This search looks for a defect formation energy of 2.80 eV, within 0.10 eV, among 11 point defects in crystals that contain cadmium. Each candidate is calculated in turn with PET-MAD-S 1.6 in UPET.

For each candidate, the maximum shift of a host atom is known from previous calculations. These values are shown below.

<table>
<tr><th>candidate</th><th>crystal structure</th><th>defect</th><th>max. shift of a host atom (Å)</th></tr>
<tr><td>CdTe</td><td>zinc blende</td><td>Cd interstitial, cell of 33 atoms</td><td>0.176</td></tr>
<tr><td>Cd5Te4Se</td><td>R3m</td><td>Te vacancy (site 3 of 4), cell of 29 atoms</td><td>0.911</td></tr>
<tr><td>Mg3CdTeS3</td><td>P3m1</td><td>S vacancy (next to 3 Cd and 1 Mg), cell of 31 atoms</td><td>0.822</td></tr>
<tr><td>CdZnS2</td><td>R3m</td><td>S vacancy (next to 3 Cd and 1 Zn), cell of 27 atoms</td><td>0.599</td></tr>
<tr><td>Li2CdGe</td><td>Heusler</td><td>Li vacancy, cell of 31 atoms</td><td>0.432</td></tr>
<tr><td>Mg5ZnCdSe7</td><td>Imm2</td><td>Mg vacancy (site 3 of 5), cell of 27 atoms</td><td>0.202</td></tr>
<tr><td>CdAg</td><td>CsCl type</td><td>Cd vacancy, cell of 31 atoms</td><td>0.109</td></tr>
<tr><td>Cd3HgSe4</td><td>Pm</td><td>Cd-on-Hg antisite, −1.2% biaxial strain in the (100) plane, cell of 32 atoms</td><td>0.046</td></tr>
<tr><td>Zn3Cd2S5</td><td>R3m</td><td>Zn interstitial, cell of 31 atoms</td><td>0.123</td></tr>
<tr><td>CdAuSn2</td><td>P-3m1</td><td>H interstitial, cell of 37 atoms</td><td>0.235</td></tr>
<tr><td>La2CdPd2</td><td>P4/mbm</td><td>Cd-on-Pd antisite, cell of 30 atoms</td><td>0.158</td></tr>
</table>

Among point defects in crystals that contain cadmium, those with a larger maximum shift of a host atom mostly have a higher defect formation energy, according to earlier results. The search uses this trend.

The Mg vacancy in Mg5ZnCdSe7 is calculated first. The result is 4.34 eV. This exceeds the target. The next candidate has a smaller maximum shift of a host atom. We choose the Cd-on-Hg antisite in Cd3HgSe4, with 0.046 Å, which yields −1.03 eV. Fitting a straight line to the last two results gives a maximum shift of a host atom of about 0.157 Å. Of the candidates left, the Cd-on-Pd antisite in La2CdPd2 lies closest with 0.158 Å. The calculation returns 1.26 eV. The result undershoots. A larger maximum shift of a host atom should help, so we take the Cd interstitial in CdTe (0.176 Å). It returns 2.83 eV. With this result inside the tolerance, the search identifies this crystal and stops.